Selecting from crystals of four elements by effective electron mass

We searched 14 crystals of four elements for one with an effective electron mass of 0.48 mₑ, within 0.02 mₑ. Each candidate was calculated in turn with PBE+D3(BJ) in CP2K 2026.2. Before these calculations, the structures were relaxed with PBE.

Earlier calculations give the minimum direct gap of every candidate. These values are listed below.

| candidate | structure | minimum direct gap (eV) |
|---|---|---|
| Ga2In2SeS3 | Pm | 1.64 |
| SiGe2SnO8 | Pmmm | 1.33 |
| Al2GaAsN2 | P2_1 | 2.01 |
| NaLiCu2O4 | P-1 | 0.93 |
| Cs2Zn3TeN2 | P6/mmm | 0.41 |
| Al8GaInSb10 | Cm | 0.76 |
| Al2Ga6P7N | Pm | 0.74 |
| Al3In2As3P2 | R3m | 0.72 |
| Al3In2As3P2 | Cm | 1.07 |
| Al4Sb2AsP | P-42m | 0.65 |
| Si2SnCO8 | C2 | 2.90 |
| Li2GeTeO6 | R3 | 1.78 |
| KNa7B4O10 | P1 | 3.68 |
| ZnGa4CdO8 | C2/m | 0.72 |

The choice of candidates followed a trend from earlier results for crystals of four elements. In these, the minimum direct gap and the effective electron mass mostly rise together.

1. The first calculation, for ZnGa4CdO8, gives 0.18 mₑ.
2. The result falls short of the target. Li2GeTeO6, with its larger minimum direct gap of 1.78 eV, gives 0.53 mₑ.
3. A linear estimate places the target near a minimum direct gap of 1.63 eV. The closest remaining candidate is Ga2In2SeS3, with 1.64 eV, which gives 0.48 mₑ.

This crystal meets the target of 0.48 mₑ, and the search ends.